We ask at which strain along [001] under uniaxial stress the density of Cr3SiO8 (Pmmm) reaches 4.630 g/cm³, within 0.004 g/cm³, and answer this with PBE calculations in Quantum ESPRESSO. Calculations are available only at the following settings: 0, +0.8, +1.6 and +2.4 %.

The first run, at 0 %, gives 4.657 g/cm³.
The current value is too high, and the physics offers a clear guide here: stretching a crystal usually lowers its density. Following this, the search turns to +0.8 %, where the value is 4.629 g/cm³.
This meets the target of 4.630 g/cm³ within the tolerance, which concludes the search after two runs.